## A search of crystals that contain tantalum for a given formation energy

Which of 9 crystals that contain tantalum reaches a formation energy of −0.79 eV/atom, within 0.03 eV/atom? Candidates are calculated one after another with PET-OMAD-S in UPET 0.3.1. Known mean atomic mass for all candidates is listed below.

| candidate | structure | mean atomic mass (u) |
|---|---|---|
| TaW6 | Fmmm | 183.4 |
| TaNbC2 | C2/c | 74.5 |
| HfTa2C3 | P2_1/m | 96.1 |
| Zr2Ta2SiC3 | R3m | 76.1 |
| TaNbBi2 | Imm2 | 173.0 |
| TaNb2CN2 | P-6m2 | 67.8 |
| SrTaP2I | Ima2 | 91.5 |
| Ta5NbC3N3 | Amm2 | 89.6 |
| TaW4CN4 | P-6m2 | 98.4 |

For crystals that contain tantalum, earlier results link a higher mean atomic mass to a higher formation energy in most cases. This trend guides which candidate comes next.

1. Candidate one, TaNb2CN2, yields −1.03 eV/atom.
2. To raise the value, SrTaP2I (mean atomic mass 91.5 u, so higher) is tried: −0.72 eV/atom.
3. Linear estimate: mean atomic mass near 86.1 u. The nearest remaining candidate, Ta5NbC3N3 at 89.6 u, gives −0.80 eV/atom.

The result lies within the tolerance, so the search stops at this crystal.